# Finding the biaxial strain in the (001) plane at which RuSO (Pmn2_1) reached a chosen in-plane stress

For RuSO (Pmn2_1), we looked for the biaxial strain in the (001) plane at which the in-plane stress was 5.65 GPa, give or take 0.60 GPa. We ran PBEsol in VASP at one setting after another. We could only run calculations at -1.6, -0.8, +0.8 and +1.6 %, so we limited the search to these settings.

We started at +0.8 % and got 3.08 GPa. We were too low at this stage. Since more stretching needs more tensile stress, we moved to +1.6 %, on the side that should correct this. That run gave 5.98 GPa. Since this was close enough to the target of 5.65 GPa, no further runs were needed.